The aim here is to find the pressure for which TiTaWN3 (Pm) has a lattice parameter b of 2.882 Å, to within 0.001 Å. Calculations were carried out with CP2K at the rev-vdW-DF2 level. Runs are available at 0, 1.5, 3 and 4.5 GPa and at no other settings.

Starting at 0 GPa, we obtain 2.886 Å. Given that pressure usually shortens the lattice parameters, and that the value found so far is too high, the search continues at 3 GPa. The result there is 2.877 Å. The last two values, joined by a straight line, point to about 1.3 GPa. Since 1.5 GPa is the closest available setting, it was used next and gives 2.882 Å. As this falls within the tolerance, the search stops, having taken three runs in total.

For completeness, the calculations are collected in the following table in chronological order.

| pressure (GPa) | b (Å) |
|---|---|
| 0 | 2.886 |
| 3 | 2.877 |
| 1.5 | 2.882 |